We want to find, among 13 crystals that contain oxygen, one with a minimum direct gap of 2.38 eV (within 0.06 eV). Each candidate is calculated in turn using optB88-vdW in VASP 6.6.1. The atomic positions and cell shapes were taken from a prior PBEsol relaxation.

As a guide, the mean atomic mass of all candidates is listed here.

| candidate | structure | mean atomic mass (u) |
|---|---|---|
| Ba3ZrTi2O9 | Cmmm | 49.5 |
| Zr2SnPbO6 | P4/mmm | 60.4 |
| Hf2TiO6 | P-3m1 | 55.6 |
| Sr2ZrHfO6 | P4/mmm | 54.1 |
| NaBiTeO | P4/nmm | 93.9 |
| Li4TaNb2BiO12 | R3 | 39.8 |
| TiZnO3 | R-3c | 32.2 |
| BaCaTi2O6 | Pmm2 | 36.9 |
| SrLiHfBiO6 | F-43m | 57.8 |
| Cd4SiGeO8 | I-4 | 48.5 |
| AlGa2InO6 | R3 | 37.7 |
| SiGeO4 | Pmn2_1 | 27.5 |
| K2Sr3La2O7 | Immm | 52.2 |

Earlier results show that, for crystals that contain oxygen, those with a higher mean atomic mass mostly have a smaller minimum direct gap. The choice of candidates follows this.

I started with K2Sr3La2O7, whose minimum direct gap comes out as 2.28 eV.

Too low, so the next choice is Cd4SiGeO8, whose mean atomic mass is lower at 48.5 u. The result is 1.44 eV.

For Cd4SiGeO8 the result moved away from the target, which shows that the mean atomic mass alone is not a reliable guide. Since the result is too low, I moved to a crystal with a lower mean atomic mass, namely SiGeO4 (27.5 u), which gives 2.88 eV.

The linear estimate from the last two results is a mean atomic mass of roughly 34.8 u. BaCaTi2O6, with 36.9 u, is the closest of those left, and its result is 2.38 eV.

With this result the crystal counts as a match for 2.38 eV, and no further candidates need to be checked.